**Finding the biaxial strain in its plane that gives NbS2 (single layer) the wanted mean nearest-neighbour distance**

Here's the question: at which biaxial strain in its plane does the mean nearest-neighbour distance of NbS2 (single layer) reach 2.4834 Å, to within 0.0030 Å? We answer it with PBEsol calculations in GPAW. Our options for the calculation are 0, +1.5, +3 and +6 %. Any answer has to be one of these.

Our first run is at 0 %, and it returns 2.4598 Å.

So far the result is too low. We know that stretching a crystal usually moves its atoms apart. That points us to +3 %, which comes out at 2.4853 Å.

Close enough to 2.4834 Å, and the search ends after two runs.

If we interpolate between the runs, we'd hit exactly 2.4834 Å at roughly +2.78 %.